# Which share of Sn replaced by Ag brings In2AuSn2 (I4mm) to the target volume per atom?

We want the share of Sn replaced by Ag that brings the volume per atom of In2AuSn2 (I4mm) to 22.8 Å³, allowing 0.2 Å³ either way. Calculations with PBEsol in VASP 6.6.1 settle this. The workflow supports runs at 0, 25, 50, 75 and 100 % and at no other settings.

The starting point is 100 %, with a result of 19.4 Å³.

A first run at the outermost setting gave a value that was too low. The only way to go from there is toward the other end, so we tried 50 % next and got 21.6 Å³.

Drawing a straight line through the last two results puts the target at about 23 %. We run at 25 %, the closest setting available, and get 22.8 Å³.

That is inside the tolerance for a target of 22.8 Å³, so we stop after three runs.

To keep things easy to follow, all runs are collected below in the order they were done.

| share replaced (%) | volume per atom (Å³) |
|---|---|
| 100 | 19.4 |
| 50 | 21.6 |
| 25 | 22.8 |